## Biaxial strain in the (0001) plane required for a target minimum optical phonon frequency of BN (wurtzite)

Calculations with PBE in VASP determine the biaxial strain in the (0001) plane at which the minimum optical phonon frequency of BN (wurtzite) comes to 467.63 cm⁻¹, within 0.40 cm⁻¹. Runs can be performed at -3, -1.5, 0, +1.5 and +3 % and at no other setting.

The first run, at 0 %, gives 471.72 cm⁻¹. Too high. One run gives no direction, so a second is made at -3 %: 476.20 cm⁻¹. A straight line through the last two runs reaches the target at about +2.7 %. The nearest available setting, +3 %, gives 467.47 cm⁻¹. The result is within the tolerance, so the search stops here, after three runs.